Target band gap: a search across sheets that contain iodine

Among 10 sheets that contain iodine, I searched for one whose band gap equals 1.915 eV to within 0.090 eV, using PBE+D3(BJ) calculations in GPAW 26.7.0, one candidate at a time. From earlier calculations, I have the following values of mean nearest-neighbour distance for the candidates.

| candidate | form | mean nearest-neighbour distance (Å) |
|---|---|---|
| CdI2 | 2 layers | 2.9994 |
| SbAsI6 | 2 layers | 2.8956 |
| BiIO | 3 layers | 2.6904 |
| TiIN | 2 layers | 2.2738 |
| Sc2Bi2As3I3 | 2 layers | 2.7948 |
| HgI2 | single layer | 2.8454 |
| As4P3I3 | 4 layers | 2.5604 |
| Sb2IBrO2 | 2 layers | 2.5827 |
| Hf2P3I3 | single layer | 2.6262 |
| Bi2I5Br | single layer | 3.0218 |

Earlier results for sheets that contain iodine show that those with a larger mean nearest-neighbour distance mostly have a larger band gap. I used this to guide the choice of the next candidate. For the first candidate, BiIO, the calculation gives 1.550 eV. Since the result falls short of the target, the next candidate has a larger mean nearest-neighbour distance. I took Sc2Bi2As3I3 (2.7948 Å) and obtained 0.000 eV. The result for Sc2Bi2As3I3 moved away from the target, contrary to the rule of thumb, so the mean nearest-neighbour distance is clearly not the only factor. I continued the search from here. To raise the result, I turned to Bi2I5Br, which has a larger mean nearest-neighbour distance of 3.0218 Å. Its result is 2.560 eV. A linear estimate from the last two points gives a mean nearest-neighbour distance of about 2.9646 Å, so I chose CdI2, whose mean nearest-neighbour distance of 2.9994 Å is the nearest among the remaining candidates. This gives 2.329 eV. Since the result exceeds the target, the next candidate has a smaller mean nearest-neighbour distance. I took SbAsI6 (2.8956 Å) and obtained 1.978 eV. This crystal is therefore the one I was looking for.